### Finding the strain along [1-100] under uniaxial stress that gives ZnS (R3m) a target volume per atom

The question here is at which strain along [1-100] under uniaxial stress the volume per atom of ZnS (R3m) reaches 19.01 Å³, within 0.02 Å³, and we answer it with PBEsol calculations in VASP. The calculations can only be carried out at -4.5, -3, -1.5 and 0 %, so the answer has to come from among these settings.

The first run, at -4.5 %, gives 18.89 Å³. Our current value is too low. Physics points the way here: stretching a crystal usually gives it more volume. Following that, we moved to -3 % and obtained 19.01 Å³. This is within the tolerance, so -3 % is the answer, with a value of 19.01 Å³.